The task is to find, among 9 crystals that contain niobium, one whose elastic constant C44 is 124.90 GPa within 5.00 GPa. The elastic constant C44 comes from PBEsol calculations in the unnamed code, run for one candidate at a time. For each candidate, the formation energy from earlier calculations is as follows.

| candidate | structure | formation energy (eV/atom) |
|---|---|---|
| Nb2Co3Mo | R-3m | -0.1297 |
| NbAl5 | R-3c | -0.2450 |
| Ti7NbC4 | R3m | -0.6964 |
| NbIr | P4/mmm | -0.5290 |
| TiNb2SiC4 | P3m1 | 0.0136 |
| Nb8Au | I4/mmm | -0.0654 |
| NbV3C4 | Pm-3m | -0.4901 |
| Nb2V2CN3 | P3m1 | -0.9438 |
| NbMo2N3 | I4/mmm | -0.5572 |

In earlier results for crystals that contain niobium, the formation energy and the elastic constant C44 mostly move in opposite directions. A higher formation energy therefore points to a lower elastic constant C44, and that guides the choice. For TiNb2SiC4, the first candidate, the result is 58.88 GPa. To bring the value up, the next candidate has a lower formation energy: NbV3C4 (-0.4901 eV/atom). The result is 190.23 GPa. From the last two results, the linear estimate is a formation energy of about -0.2396 eV/atom. Among those left, NbAl5 is nearest with -0.2450 eV/atom. It gives 99.47 GPa. The closest we got was 99.47 GPa for NbAl5. Based on the computed values and the rule the search followed, the formation energy we are looking for should lie between -0.4901 eV/atom and -0.2450 eV/atom. There is no untried candidate in that range, so the search stops here.